For Zn2CdS3 (P3m1), we look for the biaxial strain in the (0001) plane at which the volume per atom equals 21.977 Å³ within 0.060 Å³. Each run uses Stillinger-Weber in LAMMPS 22 Jul 2025. The calculations cover only the settings -2.4, -1.2, 0, +1.2 and +2.4 %.

A first calculation at -2.4 % returns 20.757 Å³. The value so far is too low. Since stretching a crystal usually gives it more volume, the next run moves to -1.2 %, which gives 21.053 Å³.

A linear estimate from the last two runs places the target near +2.5 %. We run at +2.4 %, the closest available setting, and obtain 21.943 Å³. This lies within the tolerance, and the search ends after three runs.